Searching zinc vacancies for a chosen defect formation energy

There are 11 zinc vacancies to choose from, and the one wanted has a defect formation energy of 3.92 eV, to within 0.08 eV. Its defect formation energy is found by calculations with PBE in VASP, done for one candidate after another. The table below lists the outward shift of the neighbours of each candidate, taken from earlier calculations.

| candidate | crystal structure | defect | mean outward shift of neighbours (Å) |
|---|---|---|---|
| Zn6SeS5 | P3m1 | Zn vacancy (site 4 of 6), cell of 35 atoms | -0.010 |
| ZnCdO2 | P3m1 | Zn vacancy (site 2 of 2), cell of 31 atoms | 0.230 |
| ZnAl2Se4 | I-4 | Zn vacancy, cell of 34 atoms | -0.086 |
| ZnHg2S3 | P3m1 | Zn vacancy, cell of 23 atoms | 0.016 |
| Mg2Zn5O7 | R3m | Zn vacancy (site 3 of 5), cell of 41 atoms | 0.238 |
| MgZnO2 | P3m1 | Zn vacancy, −1% biaxial strain in the (0001) plane, cell of 35 atoms | 0.231 |
| ZnSiO3 | Imm2 | Zn vacancy, cell of 29 atoms | 0.097 |
| ZnInAg6 | P4/mmm | Zn vacancy, cell of 31 atoms | -0.013 |
| MgZnCdO3 | P3m1 | Zn vacancy, cell of 23 atoms | 0.232 |
| ZnO | zinc blende | Zn vacancy, cell of 31 atoms | 0.208 |
| Zn2SeS | R3m | Zn vacancy (next to 3 S and 1 Se), cell of 27 atoms | -0.017 |

For zinc vacancies, previous calculations suggest that a larger outward shift of the neighbours usually goes together with a higher defect formation energy. The search made use of this trend.

The first candidate is the Zn vacancy in ZnO, and its defect formation energy comes out as 5.25 eV. This is too high, so the next candidate has a smaller outward shift of the neighbours: the Zn vacancy in ZnSiO3, with 0.097 Å. It gives 4.30 eV. The last two results give a straight line. The target lies at an outward shift of the neighbours of about 0.053 Å. Of the candidates left, the Zn vacancy in ZnHg2S3 is closest (0.016 Å). It gives 3.34 eV. At this point the search has to end. The results so far, read together with the rule we followed, point to an outward shift of the neighbours somewhere between 0.016 Å and 0.097 Å, but there is no candidate left to try in that interval. Of the three runs, the one for the Zn vacancy in ZnSiO3 came nearest, giving 4.30 eV.